Using vdW-DF-C09 in SIESTA 5.4.2, we determine at which biaxial strain in the (0001) plane the density of MgGeN2 (R-3m) comes to 5.358 g/cm³, within 0.020 g/cm³. For this question, results exist at -2, -1, 0, +1 and +2 % only.

The first run, at 0 %, gives 5.319 g/cm³. The value so far is too low. Since stretching a crystal usually lowers its density, the next setting to try is -1 %, which gives 5.415 g/cm³. No available setting meets the target. Of the neighbouring settings -1 % and 0 %, whose results bracket 5.358 g/cm³, neither is close enough, and 0 % comes nearest with 5.319 g/cm³. Linear interpolation between them puts the target at about -0.4 %.